SevenNet-0 calculations in SevenNet are used to find, among 11 crystals that contain rhodium, one with a maximum zone-centre phonon frequency without LO shift of 247.9 cm⁻¹. A result within 7.0 cm⁻¹ counts as a match. Candidates are calculated one by one.

The table below gives the known mean atomic mass of every candidate.

```
candidate     structure  mean atomic mass (u)
TaRh6Mo           P-6m2                111.80
Al5NiCu2Rh2        C2/m                 52.65
Al6Ni3Rh2Ru        Pmm2                 53.74
VRh3         Cu3Au type                 89.92
Co13Rh3            Cmm2                 67.18
MnGaNiRh           Pmmm                 71.57
MnZnNiRh           Pmmm                 70.48
Al3NiPtRh          P3m1                 72.94
AlRh          CsCl type                 64.95
Al2CoRh          P4/mmm                 53.95
CuRhO2             R-3m                 49.61
```

The choice is guided by earlier results for crystals that contain rhodium. In these, a higher mean atomic mass mostly comes with a lower maximum zone-centre phonon frequency without LO shift.

The first run is for MnGaNiRh. Its maximum zone-centre phonon frequency without LO shift is 217.3 cm⁻¹. The result is below the target. The next candidate should have a lower mean atomic mass. Co13Rh3, at 67.18 u, gives 283.5 cm⁻¹. Linear estimate from the last two results: mean atomic mass of about 69.54 u. Nearest remaining candidate: MnZnNiRh, at 70.48 u. Result: 243.9 cm⁻¹. The search ends with this crystal, after three runs. Its result is within the tolerance.